**Searching crystals of three elements for a chosen band gap**

We're looking among 10 crystals of three elements for one with a band gap of 2.3 eV, give or take 0.2 eV. Each candidate is calculated with HSE06@PBE in GPAW, one after the other. We took the structures as relaxed with PBE and then ran the calculations on them. Here's the mean atomic mass of each candidate, known before we start.

| candidate | structure | mean atomic mass (u) |
|---|---|---|
| Li5TaS5 | C2/m | 34.2 |
| Ta2ZnO6 | P4_2/mnm | 58.1 |
| ZnBeSe2 | I-42d | 58.1 |
| HgPbS2 | P3m1 | 118.0 |
| Ca2MgF6 | P-3m1 | 24.3 |
| ZnSO4 | F-43m | 26.9 |
| Li6ZnO4 | P4_2/nmc | 15.5 |
| Zn2In2O5 | P6_3/mmc | 48.9 |
| Pb2SeS | Imma | 131.4 |
| K2SnBr6 | Fm-3m | 75.1 |

The choice is guided by earlier results for crystals of three elements, in which a higher mean atomic mass mostly came with a smaller band gap.

First we calculate ZnBeSe2. The result is 3.4 eV.

We're over the target, so the next candidate should have a higher mean atomic mass. HgPbS2 has 118.0 u, and it comes out at 1.3 eV.

We're under the target, so the next candidate should have a lower mean atomic mass. K2SnBr6 has 75.1 u, and it comes out at 2.2 eV.

Since the result is within the tolerance of the target value, this is the crystal we wanted.